### A target density among crystals of space group Pm-3m

Calculations with PBE in Quantum ESPRESSO 7.5 are run on 12 crystals of space group Pm-3m in turn. The aim is a density of 3.40 g/cm³. The tolerance is 0.20 g/cm³. The mean atomic mass of every candidate is already known and is listed below.

| candidate | mean atomic mass (u) |
|---|---|
| Cd3PbF8 | 58.0 |
| Na4BrF3 | 28.6 |
| SrB6 | 21.8 |
| Ti3GaN4 | 33.7 |
| YTi3N4 | 36.1 |
| TiGa3N4 | 39.1 |
| Y3GaC | 69.7 |
| MgNi3Si | 45.7 |
| TaNb3C4 | 63.5 |
| TiAl3N4 | 23.1 |
| TiIn3N4 | 56.0 |
| MnIr3N | 129.1 |

Earlier results cover crystals of space group Pm-3m. They show that a higher mean atomic mass mostly comes with a higher density. The workflow uses this to pick candidates.

The search begins with Ti3GaN4, which gives a density of 5.74 g/cm³. The value exceeds the target. A crystal with a lower mean atomic mass is chosen next: SrB6, at 21.8 u. It gives 3.43 g/cm³. This crystal meets the tolerance. The search among candidates is complete.